This section looks among 12 crystals that contain lithium for one whose formation energy lies within 0.080 eV/atom of -1.472 eV/atom. Each candidate was calculated in turn with PBEsol in VASP. The mean nearest-neighbour distance of each candidate is known from earlier calculations and is listed in the following table.

| candidate | structure | mean nearest-neighbour distance (Å) |
|---|---|---|
| LiIn2Cd | F-43m | 3.0565 |
| LiGa | Fd-3m | 2.6635 |
| Li2Fe2AsP | P4mm | 2.3585 |
| LiIn3Ni6Sb3 | P-6m2 | 2.6137 |
| NaLiCo2O4 | C2/m | 1.9739 |
| LiAg2Cl6 | P321 | 2.4176 |
| Li2ZrTeO6 | R3 | 1.9572 |
| Li8SO3 | P-42m | 1.8256 |
| Na2LiRh3O6 | C2/m | 2.1114 |
| LiGa2Cd | P2/m | 2.7513 |
| Li4VInO6 | Cm | 1.8115 |
| Li3TaO4 | I4/mmm | 2.0016 |

In earlier results for crystals that contain lithium, those with a larger mean nearest-neighbour distance mostly had a higher formation energy. I relied on this when choosing the next candidate. I began with LiIn3Ni6Sb3, which gave -0.209 eV/atom. To bring the value down, I chose NaLiCo2O4, whose mean nearest-neighbour distance is smaller at 1.9739 Å. Its result was -1.473 eV/atom. This crystal is the one that was sought, and the search ended after two runs.